This section seeks the share of Se replaced by Te that brings the mean nearest-neighbour distance of Cd4Se3S (Pmm2) to 2.626 Å within 0.007 Å, using a series of LDA calculations in VASP. The set of settings at which calculations were possible is limited to 0, 33.3, 66.7 and 100 %.

The search begins at 66.7 %, where the value obtained is 2.612 Å.

The value lies below the target. To establish the direction in which to proceed, a second run is made at 100 %, with the result 2.645 Å. No available setting meets the target. The target of 2.626 Å lies between the results for the neighbouring settings 66.7 % and 100 %, yet neither result falls within the tolerance. The closer of the two is 66.7 %, with 2.612 Å. Linear interpolation between them reaches the target at approximately 81 %.